GeO2 (rutile): setting the band gap by thickness of a film with (100) faces

Using Quantum ESPRESSO with PBEsol, we look for the thickness of a film with (100) faces at which the band gap of GeO2 (rutile) comes to 2.40 eV, to within 0.03 eV. Sampling is restricted to 4.4, 6.6, 8.9 and 11.1 Å, with nothing in between.

A first calculation at 11.1 Å returns 2.08 eV.

Too low: that was the outcome of the first run, made at the end of the available range. With the search now confined to one side, 6.6 Å is tried next and gives 2.40 eV.

This falls within the tolerance, so the search for 2.40 eV ends with two runs.